## How to screen crystals that contain sulfur for a target minimum direct gap

Here we look for a crystal with a minimum direct gap of 2.970 eV, within 0.070 eV, among 8 crystals that contain sulfur. One candidate at a time is calculated with HISS+SOC using the unnamed code. As a preparation step, all crystal structures were relaxed with r2SCAN+D3(BJ). The following table shows the mean atomic mass of each candidate, known in advance.

| candidate | mean atomic mass (u) |
|---|---|
| C4S3Br4 (P-1) | 42.2 |
| HfSnS4 (P-3m1) | 70.9 |
| SO2 (Aea2) | 21.4 |
| ZrHfS4 (P-3m1) | 66.3 |
| HfTiS4 (P-3m1) | 59.1 |
| ZrS3 (P2_1/m) | 46.9 |
| C4S3F4 (P-1) | 20.0 |
| C4S3Cl4 (P-1) | 26.0 |

Since earlier results for crystals that contain sulfur show that a higher mean atomic mass mostly comes with a smaller minimum direct gap, the mean atomic mass gives us a hint about where to look.

As a first try, C4S3F4 gives 4.224 eV. The value lies above the target. A crystal with a higher mean atomic mass is therefore next: C4S3Br4, whose mean atomic mass is 42.2 u. It gives 3.008 eV. That value is close enough to the target of 2.970 eV, and this crystal is the one the search was after. It took two runs.